Our goal is a band gap of 4.7 eV, within 0.2 eV, and the candidates are 10 crystals of three elements. Each is calculated separately with SCAN using GPAW 26.7.0. It should be kept in mind that the geometries come from a prior relaxation with PBE.

We already have the mean atomic mass for all candidates, and it is listed below.

| candidate | structure | mean atomic mass (u) |
|---|---|---|
| Hg2TeSe | P3m1 | 151.94 |
| InAuPd2 | Heusler | 131.16 |
| Lu2ScTl9 | P-3m1 | 186.19 |
| NaLi7O4 | P-43m | 11.30 |
| GaBi3Br3 | Pm-3m | 133.77 |
| CaAl4O7 | C2/c | 21.67 |
| GaInP2 | P3m1 | 61.62 |
| SnSiO4 | F-43m | 35.13 |
| ZrHfO4 | P-4m2 | 55.62 |
| AlInP2 | R3m | 50.94 |

The choice of candidates is guided by what earlier results show for crystals of three elements, namely that those with a higher mean atomic mass mostly have a smaller band gap.

The first candidate is GaBi3Br3, and its band gap comes out as 0.0 eV. Because the last value is too low, the next candidate should have a lower mean atomic mass. NaLi7O4, at 11.30 u, is chosen and yields 5.0 eV. A linear estimate from the last two results places the target at a mean atomic mass of roughly 18.65 u. Among those left, CaAl4O7, with 21.67 u, is nearest, and its result is 4.6 eV. This crystal is therefore the one the search was looking for.